### Finding a suitable effective hole mass among crystals of space group C2/m

The question addressed here is which of 12 crystals of space group C2/m reaches an effective hole mass of 0.99 mₑ, allowing a deviation of 0.09 mₑ. Candidates were calculated singly with PBEsol in VASP 6.6.1.

The following table lists the band gap of each candidate, taken from earlier calculations.

```
candidate     band gap (eV)
Ta8Ag2O21              2.23
Al2AgAuO4              1.02
Li2CdGeO4              1.98
LuYO3                  4.11
Mg3ZnW4N8              0.65
Cs3Mg3Br7Cl2           3.89
Ba2Nb2O7               4.34
Bi4NClO4               0.59
YSc6InN8               0.31
Mg2TiGeO6              2.24
Ca2HfPtO6              1.36
ScAl2In3N6             1.81
```

For crystals of space group C2/m, earlier results indicate that the effective hole mass is mostly larger where the band gap is larger. The choice of candidates follows this tendency. For Ba2Nb2O7, the first candidate, the calculated effective hole mass is 2.57 mₑ. The value lies above the target. ScAl2In3N6, whose band gap is smaller at 1.81 eV, is therefore calculated next and gives 0.52 mₑ. Linear estimate from the last two results: a band gap of about 2.39 eV. The closest remaining candidate is Mg2TiGeO6, at 2.24 eV. It gives 0.97 mₑ. This crystal meets the target within the tolerance and is the one sought.